### Screening crystals that contain tellurium for a chosen longitudinal speed of sound

Question: which of the 8 crystals that contain tellurium has a longitudinal speed of sound of 4.2 km/s, within 0.1 km/s? I calculate the longitudinal speed of sound with vdW-DF-C09 in SIESTA, one candidate at a time.

The mean nearest-neighbour distance of every candidate is known from earlier calculations. I list them here.

| candidate | mean nearest-neighbour distance (Å) |
|---|---|
| Cs2HgTe (Heusler) | 3.747 |
| In3AgSb2Te2 (P-4m2) | 2.809 |
| GaInTe5 (I-4) | 2.769 |
| BaCd2TeC (P3m1) | 2.599 |
| Li2SiTe3 (Imm2) | 2.589 |
| Ge3Te2Se (P3m1) | 2.822 |
| In2Te5 (I4/m) | 2.887 |
| Zn2TeSe (P3m1) | 2.495 |

In earlier results for crystals that contain tellurium, mean nearest-neighbour distances and longitudinal speeds of sound mostly move in opposite directions, a larger mean nearest-neighbour distance with a lower longitudinal speed of sound. That guides which candidate I try.

For GaInTe5, the first candidate, the longitudinal speed of sound is 2.9 km/s. The result is too low. Next is Zn2TeSe, with a mean nearest-neighbour distance of 2.495 Å, which is smaller. It gives 4.1 km/s. This is the crystal sought. Search finished after two runs.